Aim of these runs: find the biaxial strain in the (100) plane at which the density of Zn3Pt10Sn3 (Amm2) comes to 16.72 g/cm³ within 0.03 g/cm³. Method: PBEsol, program: VASP. My calculations are restricted to -2.4, -1.2, 0, +1.2 and +2.4 %, so the answer has to come from those runs.

Starting point: 0 %, giving 16.58 g/cm³.
The last result is too low, and stretching a crystal usually lowers its density. I therefore chose −2.4 % as the next setting. Result: 16.88 g/cm³.
From a straight line through the last two runs the target should lie at about −1.1 %. At −1.2 %, the closest I can use, I get 16.73 g/cm³.
The result matches the target of 16.72 g/cm³ closely enough, so I end the search.